## On the pressure required for a prescribed lattice parameter c of Al2GaSb2As (Imm2)

At which pressure does the lattice parameter c of Al2GaSb2As (Imm2) come to 5.9197 Å, within 0.0080 Å? This is determined from MACE-MPA-0 calculations carried out in MACE. Runs can be performed at 0, 1.5, 3, 4.5 and 6 GPa and at no other settings.

At 0 GPa, the first calculation yields 6.0471 Å. The current value is too high. It is known that pressure usually shortens the lattice parameters. The search therefore moves to 3 GPa, which yields 5.9573 Å. The straight line through the two most recent results meets the target at roughly 4.3 GPa. At 4.5 GPa, the nearest setting that can be used, the calculation gives 5.9187 Å. Since this is within the tolerance, the search terminates here, having required three runs.